Search among crystals that contain calcium by electronic permittivity

Calculations with r2SCAN in the unnamed code, done for one candidate at a time, are used to find which of 10 crystals that contain calcium has an electronic permittivity of 5.60, within 0.10.

The table below lists the band gap of each candidate, taken from earlier calculations.

```
candidate         structure  band gap (eV)
CaMg5N4                  C2          1.638
Ca3MgSe4               Imm2          2.596
RbCaF3     cubic perovskite          7.438
CaSb2O6               P-31m          3.663
CaMg2S3               P-3m1          3.281
Ca4LiB3N6             Im-3m          2.731
CaTiF6                Fm-3m          5.390
BaSr3CaO5                Cm          3.106
Ca2SiGeN4               I-4          4.314
CaMg2N2               P-3m1          2.777
```

In earlier results for crystals that contain calcium, those with a larger band gap were mostly the ones with a lower electronic permittivity. This is used to pick the next candidate.

1. The first candidate is BaSr3CaO5, with an electronic permittivity of 3.62.
2. Too low. Moving to a smaller band gap, the next choice is CaMg5N4 (1.638 eV), which yields 5.67.

The target of 5.60 is met within the tolerance by this crystal, and no further candidates are needed.